# On the biaxial strain in the (0001) plane required for a prescribed maximum zone-centre phonon frequency without LO shift of InAgAsCl (P3m1)

The aim is to identify the biaxial strain in the (0001) plane for which InAgAsCl (P3m1) exhibits a maximum zone-centre phonon frequency without LO shift of 238.22 cm⁻¹ within 0.90 cm⁻¹. The calculations employ PBEsol as implemented in the unnamed plane-wave code. The set of settings at which runs were possible comprises -2, -1, 0, +1 and +2 % and no others.

The first run, at 0 %, gives 234.30 cm⁻¹. This value is too low, and since a single run does not indicate the direction of change, a second run is made at +2 %. It gives 224.31 cm⁻¹.

From a linear estimate through the last two points, the target is expected near -0.8 %. We therefore run at -1 %, the closest available setting, and obtain 238.63 cm⁻¹. This value lies within the tolerance, and the search therefore ends after three runs.